# Determination of the thickness of a film with (0001) faces that yields a prescribed minimum direct gap in SiO2 (P3_221)

A sequence of runs with LDA in GPAW 26.7.0 is carried out to identify the thickness of a film with (0001) faces at which the minimum direct gap of SiO2 (P3_221) equals 3.95 eV within 0.01 eV. The calculations were carried out on structures that had already been relaxed with r2SCAN. The settings considered here are restricted to 7.3, 9.1, 10.9 and 12.7 Å.

A first calculation at 10.9 Å gives 4.00 eV. This value is too high, and a single run does not show in which direction to proceed, so a second run is made at 9.1 Å. It gives 3.96 eV. The result is therefore sufficiently close to the target of 3.95 eV, and no further runs were needed.